Determination of the strain along [100] under uniaxial stress that gives TiFe2O5 (Cmcm) the required transverse strain

The aim is to find the strain along [100] under uniaxial stress at which the transverse strain of TiFe2O5 (Cmcm) reaches -1.183 %, within 0.100 %. This is determined by calculations with PBE in VASP. Calculations are available only at the following settings: -3, -1.5, +1.5 and +3 %.

The first run, at +1.5 %, gives -0.597 %.

At this stage the result is too high. It is known that a crystal that is stretched in one direction usually shrinks across it. The search therefore moves to +3 %, where the calculated value is -1.151 %.

This is sufficiently close to -1.183 %, and the search concludes at this point.